**Search for the strain along [010] under uniaxial stress at which Mg3ZnCd2Se3S3 (Cm) reaches a target transverse strain**

The strain along [010] under uniaxial stress at which the transverse strain of Mg3ZnCd2Se3S3 (Cm) equals −0.525 % within 0.100 % is sought. Calculations are carried out with r2SCAN in GPAW. Only the settings -3, -1.5, +1.5 and +3 % are available for runs.

The first run is made at −1.5 % and gives 0.504 %. So far the result is too high. It is known that a crystal that is stretched in one direction usually shrinks across it. The search is therefore moved to +1.5 %, and −0.521 % is obtained. The search therefore ends, the target of −0.525 % having been reached within the tolerance after two runs.